### Volume per atom of CsFeS2 (Immm) as a function of strain along [010] under uniaxial stress

The aim is to find the strain along [010] under uniaxial stress for which CsFeS2 (Immm) has a volume per atom of 29.74 Å³, with a tolerance of 0.02 Å³. Each run is a calculation with r2SCAN in the unnamed plane-wave code. Keep in mind that runs exist for 0, +0.5, +1 and +1.5 % only.

The first run, at 0 %, gives 29.63 Å³. At this point the result is too low. It is known that stretching a crystal usually gives it more volume. The search therefore continues with +0.5 %, and the value becomes 29.74 Å³. The result lies within the tolerance, and no further runs are needed.